## Tuning the density of NiPdGe2 (P2_1/m) by pressure

At which pressure does the density of NiPdGe2 (P2_1/m) come to 9.086 g/cm³, within 0.030 g/cm³? Calculations with r2SCAN in the unnamed code answer this. Runs are available only at the following settings: 0, 3, 6 and 12 GPa.

At 0 GPa, the starting point, the result is 8.737 g/cm³. So far the result is too low. It is known that pressure raises the density, which points the search toward 3 GPa. That run gives 8.914 g/cm³. Drawing a straight line through the last two results puts the target near 5.9 GPa. The closest setting on offer is 6 GPa, and it gives 9.077 g/cm³. That is within the tolerance of the target, so the search ends after three runs in total.